Our task is to find the biaxial strain in the (0001) plane at which Cd2TeSe (R3m) has a band gap of 0.59 eV, within 0.01 eV. We shall do this by running r2SCAN+rVV10 calculations in the unnamed code. Only the following settings are available for the runs: -2, -1, 0, +1 and +2 %.

A first run at 0 % returns 0.62 eV. That is too high, and a single run cannot tell us which way to go, so we make a second run at −1 %. It gives 0.59 eV. That is close enough to the target of 0.59 eV, and we can stop.